Among 11 crystals of space group I-4 that contain tellurium, we look for one with a longitudinal speed of sound of 3.13 km/s, within 0.02 km/s. The longitudinal speed of sound is calculated for one candidate at a time with PET-MAD-S 1.6 in UPET. The table below gives the mean nearest-neighbour distance for each candidate, taken from earlier calculations.

| candidate | mean nearest-neighbour distance (Å) |
|---|---|
| Al2HgTe4 | 2.6673 |
| MgCu2SnTe4 | 2.6372 |
| Li2AlGaTe4 | 2.6611 |
| Tl2CuAgTe4 | 2.6832 |
| LiAl2AgTe4 | 2.6658 |
| NaLiGa2Te4 | 2.7037 |
| MgCu2PbTe4 | 2.6518 |
| LiCuHgPbTe4 | 2.6669 |
| MgTiCu2Te4 | 2.6193 |
| MgCu2GeTe4 | 2.6065 |
| MgHfCu2Te4 | 2.6412 |

For crystals of space group I-4 that contain tellurium, earlier results suggest a useful rule: where the mean nearest-neighbour distance is larger, the longitudinal speed of sound is mostly lower. This helps decide which candidate to try.

The calculation for MgHfCu2Te4, the first candidate, gives 3.28 km/s.

To bring the value down toward the target, we take Li2AlGaTe4, with a larger mean nearest-neighbour distance of 2.6611 Å. Its result is 3.32 km/s.

The rule of thumb does not hold for Li2AlGaTe4, whose result moved away from the target. Other things besides the mean nearest-neighbour distance matter, so the search continues. To bring the value down toward the target, we take Al2HgTe4, with a larger mean nearest-neighbour distance of 2.6673 Å. Its result is 3.13 km/s.

The search stops at Al2HgTe4, whose result of 3.13 km/s meets the target, after three runs.